Question: at which biaxial strain in the (0001) plane does the Fermi velocity of PtSe2 (CdI2 type) reach 4.470 ×10⁵ m/s, within 0.010 ×10⁵ m/s? We answer it with calculations using rev-vdW-DF2 in VASP. The available settings are 0, +0.75, +1.5 and +2.25 %. There are no runs at any other setting.

We start at 0 %. That gives 4.367 ×10⁵ m/s. Too low at an extreme setting means the search can only move one way. The next run uses +0.75 % and returns 4.475 ×10⁵ m/s. That is close enough to 4.470 ×10⁵ m/s, within the tolerance, so the search ends after two runs.